The aim was to identify the biaxial strain in the (0001) plane at which Zn2Cd2SeS3 (P3m1) has a strain normal to the plane of 1.33 %, within 0.30 %. To this end, Stillinger-Weber calculations were carried out with LAMMPS 22 Jul 2025. The available settings are restricted to -3, -1.5, +1.5 and +3 %.

At +1.5 %, a value of -1.21 % was obtained. The value obtained so far was too low. Since a crystal that is stretched in a plane usually gets thinner across it, the search moved to -3 %, which gave 2.36 %. A linear estimate based on the last two results places the target near -1.7 %. The closest available setting is -1.5 %, at which 1.16 % was obtained. Agreement within the tolerance was thereby reached after three runs, and the search was ended.